To find which of 9 crystals of space group P6/mmm reaches a density of states near the Fermi level of 0.11 states/eV per atom within 0.02 states/eV per atom, the candidates are calculated one by one with rev-vdW-DF2 in VASP. For each candidate, the mean nearest-neighbour distance is already known from earlier calculations and is given in the following table.

| candidate | mean nearest-neighbour distance (Å) |
|---|---|
| HfB2 | 2.043 |
| ZrB2 | 2.065 |
| TiB2 | 1.956 |
| SrGa2 | 2.811 |
| InNi | 2.632 |
| LaTiAl4 | 2.757 |
| BaGa2 | 2.899 |
| HfSi2 | 2.528 |
| NbAu2 | 2.713 |

For crystals of space group P6/mmm, earlier results indicate that a larger mean nearest-neighbour distance usually comes with a higher density of states near the Fermi level. The search uses this as a guide.

Starting with SrGa2, the calculation gives 0.45 states/eV per atom. Since the value is too high, a crystal with a smaller mean nearest-neighbour distance is chosen next. This is ZrB2, with 2.065 Å, and it gives 0.10 states/eV per atom. Since the result is close enough to the target of 0.11 states/eV per atom, this is the crystal sought, found after two runs.